The thickness of a film with (10-10) faces at which the band gap of AlN (wurtzite) reaches 3.17 eV, within 0.01 eV, is determined from calculations with r2SCAN+D3(BJ) in VASP. The structures used here were obtained from a previous relaxation with r2SCAN. Only the settings 8.1, 10.8, 13.6 and 16.3 Å could be sampled in the runs.

A first run at 13.6 Å gives 3.22 eV. This value is too high. Since a single run does not show in which direction the setting must be changed, a second calculation is performed at 8.1 Å, which gives 3.07 eV. As the results at 8.1 Å and 13.6 Å lie on opposite sides of the target, 10.8 Å is tried next, yielding 3.17 eV. The result therefore agrees with the target of 3.17 eV within the tolerance, so no further runs were made. In total, three runs were required.